## Finding a crystal with a target lattice parameter a among crystals of space group P312 that contain oxygen

Suppose we need a crystal with a lattice parameter a of 5.18 Å, within 0.02 Å, and we have 11 crystals of space group P312 that contain oxygen to choose from. The lattice parameter a is calculated with MACE-MPA-0 in MACE, one candidate at a time. We already know the mean atomic mass for all candidates, and it is listed below.

```
candidate,mean atomic mass (u)
Ti3O,39.90
PbSbAsO6,55.54
ScGaCu2O4,38.22
AlGaIn2O4,48.79
Zr4Al2CO,55.86
CaNbAsO6,33.77
ScTiSO6,24.54
BaBiAsO6,57.47
Hf3O,137.87
LuTiSeO6,44.20
SrGeTeO6,42.65
```

Earlier work on crystals of space group P312 that contain oxygen shows a trend that helps here, since a higher mean atomic mass tends to come with a larger lattice parameter a. Following this trend, we can pick the next candidate more sensibly. The first candidate is BaBiAsO6, and the calculation gives a lattice parameter a of 5.33 Å. The result is too high. Following our rule, we turn to Ti3O, which has a lower mean atomic mass of 39.90 u, and obtain 5.13 Å. Estimate by straight line: mean atomic mass ≈ 44.29 u. Next LuTiSeO6 (44.20 u): 5.07 Å. The result for LuTiSeO6 has moved away from the target, against our rule of thumb, which shows that the mean atomic mass is not all that matters. We continue the search from here. Since the result is too low, the next candidate should have a higher mean atomic mass. Zr4Al2CO, at 55.86 u, gives 5.68 Å. A linear estimate from the last two results gives a mean atomic mass of about 46.30 u. The closest remaining candidate is AlGaIn2O4, at 48.79 u. The result is 5.20 Å. With this result we have found the crystal we were after, and no further calculations are needed. In total, the search for 5.18 Å took five runs.